A target band gap among crystals that contain oxygen

There are 11 crystals that contain oxygen to choose from. We want one whose band gap is 3.6 eV, within 0.2 eV, and we calculate one candidate at a time with PBE in VASP.

The mean atomic mass is already known for every candidate. It is listed below.

```
candidate	mean atomic mass (u)
V2Pb2O7 (Fd-3m)	57.12
SiO2 (C2/c)	20.03
SrRuO3 (Imma)	47.34
NdBi2BrO4 (P4/mmm)	88.26
Sc2ZrSiO7 (Cm)	29.20
AsPO4 (Cmcm)	28.32
Ta4SbAs3O16 (P2)	55.26
GdO (zinc blende)	86.62
ZrHf2SiO8 (Pmm2)	50.36
Hf3TiO8 (Pmm2)	59.28
ZnSeO4 (Cmcm)	34.72
```

For crystals that contain oxygen, earlier results suggest a pattern. Where the mean atomic mass is higher, the band gap is mostly smaller. We let this guide the search. We start the search with SrRuO3 and obtain 0.0 eV. That is too low, so next we pick a crystal with a lower mean atomic mass: AsPO4, at 28.32 u. It gives 1.4 eV. We are below the target, so the next crystal should have a lower mean atomic mass. SiO2 fits, with 20.03 u, and gives 5.6 eV. In all, three runs were made, and none produced the crystal we were after. The rule that steered the search, read together with these results, places the wanted mean atomic mass between 20.03 u and 28.32 u. No untried candidate has a value there. The closest was SiO2, at 5.6 eV.